We looked for the share of Pb replaced by Sn that brings the static permittivity of PbI2 (CdI2 type) to 18.2, with a tolerance of 0.3, using PBE+D3(BJ) in VASP. Only the settings 0, 25, 50, 75 and 100 % were possible for the runs.

At 50 %, the result is 19.4. This is too high, and one run cannot tell us which way to go, so we tried 100 % next. It gives 22.1. A straight line through the last two runs reaches the target at about 28 %. The nearest setting we can use is 25 %, and it gives 18.0. That is within the tolerance, so the search stops here.